I looked for one of 11 crystals that contain oxygen with a band gap of 1.113 eV within 0.200 eV, calculating the candidates one by one with PBEsol+D3 in GPAW 26.7.0. I should mention that the crystal structures were relaxed beforehand with PBEsol, not with the method used here. The mean atomic mass of every candidate is already known and is listed below.

```
candidate            mean atomic mass (u)
BaSr2Sn3O9 (P4/mmm)                    54
BeO (wurtzite)                         13
MgAl2O4 (spinel)                       20
Mg2GeO4 (P-3m1)                        26
Ga2O3 (Cmcm)                           37
Mg4TeO7 (F-43m)                        28
CuAuO2 (P-3m1)                         73
CaZn3O4 (P3m1)                         38
MgGa4CdO8 (F-43m)                      39
SiO2 (P3_221)                          20
MgCO3 (R-3c)                           17
```

Among crystals that contain oxygen, a higher mean atomic mass usually goes with a smaller band gap, at least in earlier results. That steered which candidates I picked.

The first candidate was SiO2, with a band gap of 5.824 eV.

With the result too high, I turned to BaSr2Sn3O9, which has a higher mean atomic mass (54 u), and obtained 1.139 eV.

So this is the crystal in question, and the search ended after two runs.